Target: a mean nearest-neighbour distance of 2.99 Å ± 0.02 Å for CsSnI3 (cubic perovskite). Setting varied: share of I replaced by Cl. Method: PBEsol in VASP 6.6.1. Runs are available only at 0, 33.3, 66.7 and 100 %.

The search starts at 66.7 %, where the value is 3.06 Å.
This is too high, and one run does not show which way to go, so a second run is made at 33.3 %. It gives 3.16 Å.
The last two results, joined by a straight line, point to about 90 %. We run the nearest available setting, 100 %, and obtain 2.99 Å.
The result matches the target of 2.99 Å within the tolerance, so the search stops after three runs.